How the maximum zone-centre phonon frequency without LO shift of In2SeS (P3m1) responds to pressure

We seek the pressure for which the maximum zone-centre phonon frequency without LO shift of In2SeS (P3m1) equals 283.77 cm⁻¹ within 2.00 cm⁻¹. The calculations are done with PBE+D3(BJ) using VASP 6.6.1. Calculations could be carried out at 0, 1.5, 3 and 6 GPa and at no other settings.

At 0 GPa, the calculation yields 272.97 cm⁻¹.

Since the first setting lies at one end of the range, a result that is too low leaves only one side open. The search moves to 1.5 GPa. This run gives 283.26 cm⁻¹.

The result is within the tolerance. No further runs are needed.